Aim of this series: pick out, from 8 crystals that contain selenium, a crystal with a band gap of 0.90 eV within 0.04 eV, calculating one candidate at a time with PBEsol+D3(BJ) in GPAW 26.7.0. Geometry: relaxed with r2SCAN+D3(BJ) prior to the calculations recorded here. The mean atomic mass of each candidate was already known:

| candidate | mean atomic mass (u) |
|---|---|
| Ga4TeSeS2 (Cm) | 69 |
| Ga2InTeSe2 (Cm) | 90 |
| In4Se3S (P-6m2) | 91 |
| Sb2Se3 (Pnma) | 96 |
| Ga2TeSe (P-6m2) | 87 |
| Al2Ga4Se3S3 (Cm) | 55 |
| InSe (C2/m) | 97 |
| SiSe2 (Ibam) | 62 |

The next candidate was chosen using earlier results for crystals that contain selenium, in which a higher mean atomic mass mostly came with a smaller band gap.

1. First candidate: Sb2Se3. Its band gap came out as 0.82 eV.
2. To bring the value up toward the target, a lower mean atomic mass was tried: In4Se3S, at 91 u, which gave 0.41 eV.
3. The run on In4Se3S did not follow the rule of thumb and took the result away from the target. Other factors besides the mean atomic mass were at work. The search went on. Since the value was too low, the next candidate needed a lower mean atomic mass. Ga4TeSeS2, at 69 u, was run and gave 0.93 eV.

That matched the target of 0.90 eV within the tolerance, and the search among crystals stopped here.